Calculations with SevenNet-l3i5 in SevenNet 0.13.0 are used to find the biaxial strain in the (0001) plane for which WSi2 (P6_222) attains a volume per atom of 13.858 Å³, to within 0.010 Å³. The settings considered here are restricted to 0, +0.8, +1.6 and +2.4 %.

An initial run is made at 0 % and results in 13.661 Å³. It is known that stretching a crystal usually gives it more volume. With the current value too low, the calculation was therefore repeated at +1.6 %, which yielded 13.860 Å³. With this value, the target of 13.858 Å³ is met within the tolerance, so the search was ended after two runs.